The in-plane stress of Si7Sn (P-43m) as a function of the biaxial strain in the (001) plane

The question is this. At which biaxial strain in the (001) plane does the in-plane stress of Si7Sn (P-43m) reach 0.6 GPa, within 0.1 GPa? Calculations with GFN1-xTB in tblite 0.8.0 will answer it. The choice of setting is limited. A run can be made at -1, -0.5, +0.5 and +1 % only.

At -0.5 %, the starting point, the value is -0.6 GPa. The current value is too low. We recall that more stretching needs more tensile stress. This points to +1 % as the next setting, and the calculation gives 1.2 GPa. A linear estimate from the last two results points to about +0.50 %. We take the closest setting, +0.5 %, and obtain 0.6 GPa. This is within the tolerance. No further run is needed.